Finding the biaxial strain in the (0001) plane that gives SnSeS (P6_3mc) a chosen mean nearest-neighbour distance

Runs with PBE+D3(BJ) in VASP are used to find the biaxial strain in the (0001) plane that brings the mean nearest-neighbour distance of SnSeS (P6_3mc) to 2.651 Å, within 0.002 Å. Calculations are available only at -1.5, -0.75, 0, +0.75 and +1.5 %.

The first result, at +1.5 %, is 2.659 Å. 0 % comes next and gives 2.643 Å. It was chosen because the value so far is too high and stretching a crystal usually moves its atoms apart. Through the last two results, a straight line meets the target at about +0.75 %, so the next run is at +0.75 %. It gives 2.651 Å. The result is within the tolerance, and no further run is needed.